We want to find the biaxial strain in the (0001) plane at which Ca4Cu2PbBi (R-3m) has a density of 5.54 g/cm³, allowing 0.01 g/cm³ either way. Each run is a calculation with PBE in VASP. Runs are available at -2.25, -1.5, -0.75 and 0 % and at no other settings.

To begin, we try 0 %. The result is 5.46 g/cm³.
The value so far is too low. We know that stretching a crystal usually lowers its density, so the next setting to try is −1.5 %. It gives 5.54 g/cm³.
That is within the tolerance, and no further runs are needed.